Selection among crystals that contain magnesium by Debye temperature

The aim is to identify which of 12 crystals that contain magnesium has a Debye temperature of 559.93 K, within 20.00 K. The Debye temperature is calculated for one candidate at a time, using MACE-MPA-0 in MACE. The table below lists the previously calculated mean nearest-neighbour distance for each of the candidates.

\begin{tabular}{lrr}
\hline
candidate & structure & mean nearest-neighbour distance (Å) \\
\hline
Y2Mg3P4 & P-43m & 2.6479 \\
MgGePN & P3m1 & 2.0351 \\
MgSnPbS3 & P3m1 & 2.8094 \\
Mg4CdTe4Se & R-3m & 2.9392 \\
MgZnCd2Se4 & I-4 & 2.5616 \\
Mg3GaInO6 & R3m & 1.9941 \\
MgNb2S4 & Pnnm & 2.4886 \\
MgHgSi2S6 & R3 & 2.3461 \\
Mg2TiGeO6 & R3 & 1.9177 \\
Mg3Hf4SnO12 & Im-3 & 2.1111 \\
Mg3ZnO4 & Cmmm & 2.1233 \\
MgZr2P3Cl & P4/mmm & 2.5888 \\
\hline
\end{tabular}

For crystals that contain magnesium, previous results indicate that the Debye temperature is mostly lower where the mean nearest-neighbour distance is larger. The next candidate is chosen on this basis.

For MgHgSi2S6, the first crystal considered, the calculation gives 335.72 K. Since the result falls short of the target, the next candidate should have a smaller mean nearest-neighbour distance. Mg3GaInO6, at 1.9941 Å, is selected and yields 492.49 K. The value lies below the target. The search therefore moves to Mg2TiGeO6, whose mean nearest-neighbour distance of 1.9177 Å is smaller, and obtains 669.55 K. After three runs, the workflow stops with no result in the required range. The selection rule, applied to the values computed so far, indicates a mean nearest-neighbour distance between 1.9177 Å and 1.9941 Å for the wanted crystal. None of the candidates not yet computed lies in this range. The value closest to it is 492.49 K, obtained for Mg3GaInO6.